### Adjusting the share of Na replaced by K to obtain the required longitudinal speed of sound in Na6MnCl8 (Fm-3m)

The aim is to find the share of Na replaced by K at which the longitudinal speed of sound of Na6MnCl8 (Fm-3m) reaches 4.170 km/s, to within 0.010 km/s. This is answered with PBEsol calculations in the unnamed code. Runs may be carried out at 0, 33.3, 83.3 and 100 %, and at no other settings.

Starting at 83.3 % yields 3.889 km/s. That is too low, but which way to go is not yet known from one run. A trial at 33.3 % gives 3.983 km/s.

Continuing in the same direction, since the last step did not go far enough, a run at 0 % gives 4.175 km/s. This is within tolerance of the target, so the search ends here. An interpolation between runs places the exact value of 4.170 km/s at around 0.9 %.